## Picking one of the crystals of two elements to match a band gap

Question: which of 11 crystals of two elements has a band gap of 0.9 eV, within 0.1 eV? Band gap was calculated one candidate at a time with r2SCAN+D4 in VASP 6.6.1. The structures had been relaxed with r2SCAN beforehand. Candidates with their known mean atomic mass:

| candidate | mean atomic mass (u) |
|---|---|
| Cs3Sb (P6_3/mmc) | 130.1 |
| CaC2 (C2/m) | 21.4 |
| Li5Hg (P-6m2) | 39.2 |
| Bi2Se (P-3m1) | 165.6 |
| MgF2 (fluorite) | 20.8 |
| HgAs2 (I4_122) | 116.8 |
| GaAs (wurtzite) | 72.3 |
| ZnAg3 (P6_3/mmc) | 97.2 |
| SiC (wurtzite) | 20.0 |
| Cu2S (Pn-3m) | 53.1 |
| In2O3 (C2/m) | 55.5 |

The choice is guided by earlier results for crystals of two elements, where a higher mean atomic mass mostly came with a smaller band gap.

The first run, for MgF2, gives 7.4 eV. The result is too high. Cs3Sb, whose mean atomic mass is 130.1 u and so higher, gives 0.0 eV. Linear estimate from the last two points: mean atomic mass about 116.8 u. Nearest candidate left: HgAs2 at 116.8 u. Result: 0.0 eV. Too low, so next a crystal with a lower mean atomic mass: ZnAg3 (97.2 u), which gives 0.0 eV. Since the value is too low, a lower mean atomic mass is needed. GaAs, with 72.3 u, gives 0.9 eV. This crystal meets the target within the tolerance. Total: five runs.